Calculations with PBEsol in VASP 6.6.1 are used to find out at which thickness of a hydrogen-capped film with (001) faces the electron affinity of Ge (diamond) equals 3.30 eV, within 0.02 eV. Only the following settings are available for runs: 5.7, 7.1, 8.5 and 10 Å.

Starting at 8.5 Å, we find 3.62 eV.

Too high, but a single point says nothing about the slope. We therefore run at 7.1 Å, which gives 3.48 eV.

The change was in the right direction but too small. Going further, to 5.7 Å, we find 3.30 eV.

Since this is within the tolerance, the search is finished after three runs.